The task is to find, among 16 crystals of space group P-6m2, a crystal whose Debye temperature is 378 K within 20 K. Each candidate is computed in turn with PBEsol in VASP.

Earlier calculations give the following values of mean nearest-neighbour distance for the candidates.

```
candidate   mean nearest-neighbour distance (Å)
Al2CuPt                                    2.57
NaSr2AsI2                                  3.17
WMo3N4                                     2.14
CsCdCO3F                                   1.84
Ni2BiAs                                    2.46
Co2CuAg                                    2.52
La2LuScO6                                  2.17
NbVCN                                      2.04
TiV2CN2                                    2.08
In3IBr2                                    3.27
Pt3Ru5                                     2.64
Fe2AsI                                     2.42
TiWN2                                      2.13
ZrTaN2                                     2.21
Li2Be2SbAs                                 2.49
NiRu3                                      2.57
```

For crystals of space group P-6m2, a larger mean nearest-neighbour distance mostly goes with a lower Debye temperature, as earlier results show. We use this to choose.

A first calculation on WMo3N4 returns 717 K. To bring the result down, the search picks a crystal with a larger mean nearest-neighbour distance: Pt3Ru5 (2.64 Å). It gives 355 K. As the value falls short of the target, the next candidate should have a smaller mean nearest-neighbour distance. This is Al2CuPt, at 2.57 Å, which gives 329 K. Contrary to expectation, Al2CuPt takes us further from the target, a sign that mean nearest-neighbour distance is not all that counts. We continue searching. To bring the value up, the next candidate has a smaller mean nearest-neighbour distance: Li2Be2SbAs (2.49 Å). It returns 373 K. This is the crystal we were looking for, so the search ends.